Search among crystals of space group Pmmm that contain silicon for a crystal with the wanted density of states near the Fermi level

The goal is a density of states near the Fermi level of 0.52 states/eV per atom, with a tolerance of 0.01 states/eV per atom. We go through 13 crystals of space group Pmmm that contain silicon one at a time and calculate the density of states near the Fermi level with PBEsol in Quantum ESPRESSO. The table below collects the volume per atom of the candidates from earlier calculations.

| candidate | volume per atom (Å³) |
|---|---|
| Ti3NbSi2Ge2 | 15.18 |
| Ti3TaSi2Ge2 | 15.18 |
| Ti2VMoSi4 | 13.79 |
| Ti2SiGe | 14.84 |
| Zr2SiGe | 18.13 |
| HfTi3Si4 | 14.86 |
| Ti3VSi2Ge2 | 14.47 |
| Ti2VWSi4 | 13.83 |
| Hf2TiNbSi4 | 15.93 |
| TiVSi2 | 13.35 |
| Ti3TaSi4 | 14.47 |
| TiNbV2Si4 | 13.68 |
| ZrTiV2Si4 | 14.16 |

Among crystals of space group Pmmm that contain silicon, a larger volume per atom mostly goes with a lower density of states near the Fermi level, according to earlier results. The search uses this to choose among the candidates.

For the first candidate, Ti3NbSi2Ge2, the calculation yields a density of states near the Fermi level of 0.61 states/eV per atom. To bring the result down toward the target, we choose a larger volume per atom: Hf2TiNbSi4 with 15.93 Å³, giving 0.52 states/eV per atom. The search therefore ends with this crystal as the one sought.